Goal: find which of 12 crystals of the CdI2 type has a density of states near the Fermi level of 1.36 states/eV per atom, within 0.03 states/eV per atom. We calculate the density of states near the Fermi level one candidate at a time with PBEsol in GPAW. Earlier calculations give the volume per atom for each candidate, listed in the table below.

\begin{tabular}{lr}
\hline
candidate & volume per atom (Å³) \\
\hline
W2C & 12.33 \\
Ta2Si & 17.22 \\
NiTe2 & 21.64 \\
CoRu2 & 12.47 \\
Cu2Rh & 12.34 \\
PtRu2 & 13.92 \\
In2Au & 22.38 \\
MgSi2 & 19.03 \\
NiGe2 & 14.74 \\
ZnAl2 & 15.61 \\
Co2Pt & 12.35 \\
W2Mo & 15.58 \\
\hline
\end{tabular}

Earlier results for crystals of the CdI2 type show that those with a larger volume per atom mostly have a lower density of states near the Fermi level. This guides the choice of candidates.

1. Starting candidate NiTe2. Result: 0.53 states/eV per atom.
2. That is too low, so we move to a crystal with a smaller volume per atom: CoRu2, at 12.47 Å³. It gives 1.37 states/eV per atom.

This is the crystal we want, and the search ends.